**Selection from crystals with the hcp structure by minimum optical phonon frequency**

One candidate at a time, the minimum optical phonon frequency of 8 crystals with the hcp structure is calculated with PBE in VASP until one comes to 68.4 cm⁻¹, within 4.0 cm⁻¹.

Previously calculated bulk modulus for each candidate:

```
candidate  bulk modulus (GPa)
Ir                      346.9
Hf                      108.3
Li                       14.0
Zr                       93.7
Ru                      315.0
Os                      407.7
Pd                      166.4
In                       34.2
```

Among crystals with the hcp structure, a higher bulk modulus mostly goes with a higher minimum optical phonon frequency, according to earlier results. The search uses this.

Run 1 is In. Its minimum optical phonon frequency is 30.8 cm⁻¹.

This is too low, so the next candidate has a higher bulk modulus: Pd, with 166.4 GPa. It gives 66.2 cm⁻¹.

This is the crystal that was looked for, after two runs.